A series of PBE calculations with GPAW 26.7.0 was used to identify the shear strain between [110] and [001] at which the band gap of CaS (rock salt) comes to 2.218 eV, within 0.009 eV. Calculations are available only at the following settings: 0, +2.25, +4.5 and +6.75 %.

An initial calculation at 0 % yields 2.409 eV.

Since the initial calculation was performed at the extreme setting and already exceeded the target, the search could continue in one direction only. The setting +4.5 % was examined next and yielded 2.286 eV.

The straight line through the last two points meets the target at roughly +7.0 %. We therefore ran +6.75 %, the nearest available setting, and obtained 2.219 eV.

The tolerance is thus satisfied, and the search terminates after three runs.